Among 11 crystals that contain zinc, which one comes to a minimum direct gap of 1.00 eV, within 0.20 eV? To find out, TASK calculations are run in VASP, one crystal at a time. Structural relaxation was done first, with r2SCAN, and the calculations here were run on the resulting structures. For every candidate the mean atomic mass is known in advance. It is given in the table below.

| candidate | structure | mean atomic mass (u) |
|---|---|---|
| HfZnF6 | R-3 | 45 |
| ZnGeO3 | R-3 | 37 |
| ZnGa2SiN4 | I-42m | 36 |
| Ta2ZnO6 | P4_2/mnm | 58 |
| Mg3Zn3Se2S4 | P3m1 | 46 |
| ZnGeP2 | P-4m2 | 50 |
| Mg2Zn3SeS4 | I-4m2 | 45 |
| ScZnGaO4 | R3m | 35 |
| ZrZnO3 | R-3 | 41 |
| ZnSiSbAs | I2_12_12_1 | 73 |
| ZnGa2SnN4 | I-42m | 47 |

Among crystals that contain zinc, a higher mean atomic mass has mostly gone with a smaller minimum direct gap in earlier results. The search uses this to pick candidates.

For ZnGa2SiN4, the first candidate, the result is 3.69 eV.

Too high, so a higher mean atomic mass is wanted next. ZnGeP2, with 50 u, gives 1.08 eV.

This crystal is the one that was looked for, so the search stops here.